## Matching a target density within crystals that contain calcium

Using PBE in VASP 6.6.1, I calculate the density of 13 crystals that contain calcium one at a time until one reaches 3.36 g/cm³ within 0.10 g/cm³.

The mean atomic mass of all candidates is known beforehand. It is given in the following table.

\begin{tabular}{lrr}
\hline
candidate & structure & mean atomic mass (u) \\
\hline
CaCr2S4 & spinel & 39 \\
CaS & rock salt & 36 \\
CaZn2Si2 & Imm2 & 45 \\
CaZr2PbO6 & Pmm2 & 53 \\
Ca2BeN2 & I4/mmm & 23 \\
RbCaScN2 & P-4m2 & 40 \\
Ca2GaCuSe4 & I-42m & 66 \\
CaCdF4 & P4/mmm & 38 \\
CaTiSO2 & P4/mmm & 30 \\
CaZn2Ga2 & P4/nmm & 62 \\
CaTiO3 & R-3 & 27 \\
CaRhSO2 & P4/mmm & 41 \\
CaLiAlCu & F-43m & 34 \\
\hline
\end{tabular}

For crystals that contain calcium, earlier results link a higher mean atomic mass to a higher density in most cases. I pick candidates with this in mind.

1. First I calculate CaCdF4 and get 4.55 g/cm³.
2. The result is above the target. Next is Ca2BeN2, with a lower mean atomic mass of 23 u, which gives 2.66 g/cm³.
3. Drawing a straight line through the last two points, I expect the target near a mean atomic mass of 29 u. I take CaTiSO2, at 30 u the nearest one left, and get 3.36 g/cm³.

The result lies within the tolerance, so this crystal is the one sought.